# Locating the biaxial strain in the (001) plane at which HfTi3O8 (P2) attains a required volume per atom

Using UPET with PET-OMAD-S, we determined which biaxial strain in the (001) plane brings the volume per atom of HfTi3O8 (P2) to 10.68 Å³, allowing a deviation of 0.01 Å³. Runs are available at 0, +0.75, +1.5 and +2.25 % and at no other settings.

Starting at 0 %, we obtain 10.59 Å³. Given that stretching a crystal usually gives it more volume, and that the value found so far is too low, the search continues at +0.75 %. The result there is 10.68 Å³. This lies within the tolerance, and the search ends here.